### Matching a chosen formation energy among crystals that contain chlorine: a worked exercise

There are 12 candidates, all of them crystals that contain chlorine. We want one with a formation energy of −1.184 eV/atom, accurate to 0.100 eV/atom. The calculations use r2SCAN, run in the unnamed code.

The following table lists the mean atomic mass of each candidate, which is known beforehand.

```
candidate	structure	mean atomic mass (u)
Cs3La3Si2Cl4	Cc	84.5
Cd2SbCl	R-3m	95.5
SrCl2	Pnnm	52.8
Tl2ICl	P4/mmm	142.8
CsSnCl3	Pnma	71.6
In4Br3Cl	Cm	91.8
CaPb2Cl6	I4/mmm	74.1
K4Br3Cl	Im-3m	53.9
CdHClO	P6_3mc	41.2
Mg4ClF7	Pm	22.1
Cd2BiCl	R3m	117.3
Cs4GeSnCl12	R-3m	63.8
```

Among crystals that contain chlorine, a higher mean atomic mass mostly goes with a higher formation energy. This is known from earlier results. It helps us choose the next candidate.

We start with Cd2BiCl. The calculation gives −0.332 eV/atom.

We are above the target. We therefore move to a lower mean atomic mass. The candidate Cs3La3Si2Cl4 has 84.5 u and gives −1.447 eV/atom.

The linear estimate gives a mean atomic mass of 92.2 u. The best match left is In4Br3Cl, at 91.8 u. The calculation gives −0.882 eV/atom.

The results so far, together with the rule that guided the search, place the wanted crystal at a mean atomic mass between 84.5 u and 91.8 u. None of the untried candidates has a mean atomic mass in that range. The closest result was that of Cs3La3Si2Cl4, at −1.447 eV/atom. The search therefore ends here without a match.